Here the question is which of 8 crystals of space group P6_3/mmc reaches a band gap of 1.071 eV, within 0.040 eV. The candidates are calculated with r2SCAN+D3(BJ) in GPAW, one at a time. These calculations start from structures that had been relaxed with PBE+D3(BJ), not with the method used for the values themselves.

For each candidate we already know the mean atomic mass, as the following table shows.

```
candidate  mean atomic mass (u)
ZnSe2                     74.44
GaTe                      98.66
InTe                     121.21
SiC                       20.05
GeC                       42.32
GaSe                      74.35
ZnO                       40.69
GaS                       50.89
```

For crystals of space group P6_3/mmc, a higher mean atomic mass has mostly gone together with a smaller band gap in earlier results. We use this to decide which candidate to try. We begin with InTe. Its band gap comes out as 0.507 eV. Below the target: a lower mean atomic mass is needed, and GaTe, at 98.66 u, gives 0.264 eV. Here the result for GaTe went the wrong way, against what the rule of thumb suggests. The mean atomic mass is therefore not all that counts. We continue with the search. As the value falls short of the target, a crystal with a lower mean atomic mass is chosen next. This is GeC, at 42.32 u, and the result is 1.093 eV. Since the result lies within the tolerance of the target, this is the crystal we were searching for.